Which strain along [100] under uniaxial stress gives Ga3B3AsN5 (Cm) a minimum direct gap of 0.533 eV, within 0.010 eV? We address this with PBE+D3(BJ) calculations in GPAW. The crystal structures were relaxed beforehand with PBEsol. Calculations are available only at 0, +0.8, +1.6 and +2.4 %.

The first run, at 0 %, gives 0.657 eV.

The first run used a setting at one end of the range and gave a value that is too high. Only settings on one side remain. The next run therefore uses +0.8 %, which gives 0.605 eV.

The last two runs define a straight line. This line meets the target at about +1.91 %. We use +1.6 %, the nearest available setting, and obtain 0.556 eV.

The direction is correct and the distance is not yet sufficient. A run at +2.4 % returns 0.501 eV.

No available setting meets the target. The neighbouring settings +1.6 % and +2.4 % bracket 0.533 eV, but both miss the tolerance. +1.6 % comes closest and gives 0.556 eV. A straight line between the two results crosses the target near +1.93 %.